**Finding the biaxial strain in the (0001) plane that gives B2PN (R3m) the wanted minimum direct gap**

We seek the biaxial strain in the (0001) plane at which B2PN (R3m) attains a minimum direct gap of 1.439 eV to within 0.030 eV, determining it through GFN1-xTB calculations in tblite 0.8.0. Only the settings -1.5, -0.75, 0, +0.75 and +1.5 % are accessible to the calculations, which restricts the comparison to these points.

The search begins at 0 %, where the result is 1.303 eV. Being too low, the value calls for a second run to find the direction, and at −0.75 % this yields 1.434 eV. Since this meets the target of 1.439 eV within the tolerance, the search ended here, having required two runs in all.